### Looking through crystals that contain iron for a given Fermi velocity

Among 10 crystals that contain iron, which one reaches a Fermi velocity of 2.947 ×10⁵ m/s, to within 0.050 ×10⁵ m/s? Candidates are calculated one by one with PBE in FLEUR. All structures had first been relaxed using PBEsol.

The mean atomic mass of each candidate is already known and is listed below.

| candidate | structure | mean atomic mass (u) |
|---|---|---|
| Fe2NiPt | P4/mmm | 91 |
| FeCoPdRu | Pmmm | 81 |
| FeN | zinc blende | 35 |
| FeAu | R-3m | 126 |
| VFe2 | CdI2 type | 54 |
| FeSi | rock salt | 42 |
| FeNi3 | P4/mmm | 58 |
| FeAg | Cmmm | 82 |
| FePd | P-3m1 | 81 |
| MnFeCoSn | F-43m | 72 |

For crystals that contain iron, earlier results suggest that a higher mean atomic mass mostly goes with a higher Fermi velocity, and the choice of candidates follows this.

Starting with VFe2, the Fermi velocity is 2.726 ×10⁵ m/s.

Too low, so I pick FeNi3, whose mean atomic mass is higher at 58 u. Its result is 2.740 ×10⁵ m/s.

Since the value is too low, a higher mean atomic mass is needed. FeCoPdRu has 81 u and gives 2.973 ×10⁵ m/s.

At 2.973 ×10⁵ m/s, FeCoPdRu satisfies the target of 2.947 ×10⁵ m/s. In total, three runs were made.